Which of the films with (100) faces that contain selenium has the desired ionisation energy?

We search among 16 films with (100) faces that contain selenium for one whose ionisation energy equals 4.986 eV to within 0.070 eV. Each candidate is calculated in turn, using HSE06@PBE in GPAW. The structures used here were not relaxed with the same method but had been relaxed beforehand with PBEsol. Each candidate's band gap is available from earlier calculations, and the table that follows sets these values side by side.

| candidate | crystal structure | film | band gap (eV) |
|---|---|---|---|
| Zn2HgTe2Se(100) | Imm2 | 8.6 Å | 1.94 |
| MgCdSe2(100) | Pmn2_1 | 8.5 Å | 2.87 |
| Zr2SeO3(100) | – | 10 Å, Se at the surface | 1.68 |
| Ag2Se(100) | Cmcm | 4.6 Å | 2.75 |
| NaInTeSe(100) | C2/m | 8.0 Å | 2.63 |
| Pb2SeS(100) | P4/nmm | 6.4 Å | 0.94 |
| Pb5TeSe4(100) | C2/m | 6.3 Å | 1.03 |
| Hf5Se2O8(100) | – | 12 Å, Se at the surface | 1.30 |
| BiSbSe3(100) | Pnma | 11.6 Å | 1.41 |
| Zn3Se2S(100) | Cmc2_1 | 11.7 Å | 3.19 |
| LiGaSeS(100) | Pmn2_1 | 5.8 Å | 2.89 |
| Zn3Te2Se(100) | Imm2 | 4.2 Å | 3.31 |
| Pb6SeS5(100) | C2/m | 12.6 Å | 1.44 |
| SnPb3Te2Se2(100) | C2/m | 21.6 Å | 0.49 |
| BaSeS3(100) | P2_1/m | 16.3 Å | 1.93 |
| LiBiTeSe(100) | Pmn2_1 | 4.5 Å | 1.80 |

In earlier results for films with (100) faces that contain selenium, a larger band gap has mostly been accompanied by a higher ionisation energy. We use this trend to decide which of the candidates to examine.

Taking Zn3Te2Se(100) first, we obtain 6.055 eV. Because the last value is too high, the next candidate should have a smaller band gap. Zn2HgTe2Se(100), at 1.94 eV, is chosen and yields 5.687 eV. Since the value lies above the target, we turn to a crystal with a smaller band gap, namely Pb5TeSe4(100) with 1.03 eV, and obtain 4.978 eV. Pb5TeSe4(100) meets the target with 4.978 eV, after three runs in all.